The aim is to find the biaxial strain in the (110) plane for which BeO (P4_2/mnm) has a density of 2.77 g/cm³, to within 0.01 g/cm³. Calculations with r2SCAN+D3(BJ), carried out in the unnamed plane-wave code, serve this purpose. Calculations can be performed only at the following settings: 0, +1.5, +3 and +4.5 %.

An initial calculation at 0 % yields 2.95 g/cm³. It is known that stretching a crystal usually lowers its density. As the value at this stage is too high, the search proceeds to +1.5 %, which gives 2.89 g/cm³.

According to a linear estimate from the last two runs, the target lies at about +4.5 %. The calculation is carried out at +4.5 %, the nearest available setting, and produces 2.76 g/cm³. The target is thereby reached within the tolerance, and the search closes after three runs.